To find which of 10 crystals that contain hafnium reaches a band gap of 3.891 eV, to within 0.200 eV, the candidates go through LDA calculations in VASP one at a time. The atomic positions and cell shapes were taken from PBEsol relaxations done beforehand.

The following table lists the known mean atomic mass of each candidate.

```
candidate,mean atomic mass (u)
HfSnPb2O6 (P4/mmm),80.76
HfZnSi2O7 (C2),37.46
Hf4Si4Te3S (I4mm),103.43
HfTiCN (R3m),63.09
HfW4C5 (R-3m),97.39
HfTa2NbN4 (P2/m),86.17
Hf2SnO6 (C2),63.52
SrHfO3 (P4/mbm),62.82
La2HfZnO6 (Fm-3m),61.77
Hf2CO6 (C2),51.66
```

Among crystals that contain hafnium, a higher mean atomic mass has mostly gone with a smaller band gap in earlier results, and the search uses this to pick candidates. Calculated first, Hf2SnO6 yields a band gap of 3.514 eV. That is too low, so the next candidate should have a lower mean atomic mass: La2HfZnO6, at 61.77 u. It gives 1.824 eV. Against the rule of thumb, La2HfZnO6 takes us further from the target. The mean atomic mass is evidently not the only thing that counts, and the search continues. Since the result is too low, the search turns to HfZnSi2O7, whose mean atomic mass is lower at 37.46 u. Its result is 3.981 eV. That matches the target of 3.891 eV within the tolerance, so the search ends with this crystal.